Which of 13 sheets that contain tin has an energy above the bulk of 0.20 J/m², within 0.01 J/m²? We calculate the energy above the bulk with LDA in CP2K, one candidate at a time.

The following table collects the layer spacing of each candidate from earlier calculations.

```
candidate        form  layer spacing (Å)
TiSnS4       2 layers               5.50
SnF4         3 layers               3.73
ZrSnSe3S     2 layers               5.99
GeSn3Se8     2 layers               5.79
ZrTiSn2S8    2 layers               5.62
SnSe2        4 layers               5.89
TiSn2Se2S4   2 layers               5.72
ZrSnSe4      2 layers               6.01
CaSnI2F2     2 layers               8.90
Sn3PbO4      2 layers               4.77
Sn2SeS3      2 layers               5.68
GeSnSe2S2    2 layers               5.85
Sn2BiSb3Te8  2 layers              13.60
```

When we look at earlier results for sheets that contain tin, a larger layer spacing tends to go with a lower energy above the bulk. That gives us a sensible way to choose.

Our first calculation is for TiSn2Se2S4, with a result of 0.23 J/m².

To bring the value down toward the target, we try ZrSnSe3S, with a larger layer spacing of 5.99 Å. The result is 0.23 J/m².

We are above the target, so we go to ZrSnSe4, whose layer spacing of 6.01 Å is larger. This gives 0.23 J/m².

Too high. The next candidate should have a larger layer spacing, so we take CaSnI2F2, at 8.90 Å, and get 0.20 J/m².

We are now close enough to the target of 0.20 J/m², and this crystal is the one we wanted.